Search over share of S replaced by Se for a target volume per atom in SnS2 (I-42d)

The task is to find the share of S replaced by Se at which the volume per atom of SnS2 (I-42d) reaches 29.355 Å³, within 0.100 Å³, using PBEsol calculations in VASP. The available settings were limited to 0, 25, 62.5, 87.5 and 100 %.

Starting at 0 %, the calculation gives 27.513 Å³. A value below the target came from the very first run, which used an extreme setting. Only the settings on the opposite side are left, and 25 % is tried next, giving 28.326 Å³. The last two runs, joined by a straight line, point to about 57 %. The run is made at 62.5 %, the nearest available setting, with a result of 29.387 Å³. With this value inside the tolerance, the search stops after three runs.